The aim is to identify which of 9 crystals that contain gallium has an effective hole mass of 0.261 mₑ, to within 0.007 mₑ. The effective hole mass is calculated with PBE+D3(BJ) in CP2K, one candidate at a time. Prior to these calculations, the crystal structures were relaxed with r2SCAN. For each candidate, the band gap has been determined in previous calculations, as summarised in the table below.

\begin{tabular}{lr}
\hline
candidate & band gap (eV) \\
\hline
Al4GaP5 (Imm2) & 1.632 \\
AlGa4As5 (R3m) & 0.636 \\
AlGaInSb3 (Cc) & 0.355 \\
Al3Ga2InAs2P4 (Cm) & 1.505 \\
AlGaInAsP2 (Cm) & 0.981 \\
Al2GaAsP2 (Cm) & 1.541 \\
Al2Ga3Sb5 (C2) & 0.591 \\
GaIn2AsP2 (Cm) & 0.387 \\
AlGa2In3As2P4 (Cm) & 0.681 \\
\hline
\end{tabular}

The choice of candidates draws on earlier results for crystals that contain gallium, which indicate that a larger band gap mostly goes together with a larger effective hole mass. As the first candidate, AlGa4As5 is calculated, yielding an effective hole mass of 0.099 mₑ. Since the result falls short of the target, the next candidate is chosen with a larger band gap. This is Al2GaAsP2, with a band gap of 1.541 eV, and its calculation yields 0.264 mₑ. The result matches the target of 0.261 mₑ within the tolerance, so this crystal is identified as the one sought.